# Locating the wanted minimum direct gap among crystals of three elements

The search covers 10 crystals of three elements and looks for a minimum direct gap of 3.05 eV within 0.09 eV. Each candidate is calculated in turn with PBE0 in PySCF. Structure relaxation was done separately, with PBEsol. Known mean atomic mass for all candidates:

```
candidate  structure  mean atomic mass (u)
CuAgCl2        P-4m2                 60.58
K2PtBr4       P4/mmm                 84.70
Ba2AgSb      Heusler                126.07
AlIn3Sb4        Pmm2                107.31
InCuO2      P6_3/mmc                 52.59
Al4AsP3        P-4m2                 34.47
ZnHg2Te3       I-4m2                141.56
ScIn3N4         P3m1                 55.68
Si3SnC4         P3m1                 31.38
GaCuTe2        I-42d                 97.12
```

Within crystals of three elements, candidates with a higher mean atomic mass have mostly shown a smaller minimum direct gap in earlier results, which directs the selection.

First, ZnHg2Te3 is calculated. Its minimum direct gap is 0.94 eV.

Too low. A candidate with a lower mean atomic mass is next, CuAgCl2 (60.58 u), which gives 2.10 eV.

To raise the result, Si3SnC4 is tried, with a lower mean atomic mass of 31.38 u. It gives 4.38 eV.

Linear estimate: mean atomic mass of about 48.41 u. Nearest remaining candidate: InCuO2 (52.59 u), giving 3.08 eV.

This is the crystal being looked for. The search ends after four runs.